The lattice parameter a of Ga2O3 (R-3c) as a function of share of Ga replaced by Al

The study seeks the share of Ga replaced by Al at which Ga2O3 (R-3c) has a lattice parameter a of 4.820 Å, within 0.010 Å. We run PET-MAD-S 1.6 in UPET to find it. Runs are available at 0, 25, 50, 75 and 100 % and at no other setting.

The first run, at 0 %, gives 4.988 Å. The opening run at the edge of the range returns a value above the target. That leaves settings on one side only, and 50 % comes next, with a result of 4.876 Å. From the last two runs, a linear estimate puts the target at about 75 %. The run at 75 %, the nearest available setting, returns 4.821 Å. This is within the tolerance, so the search ends.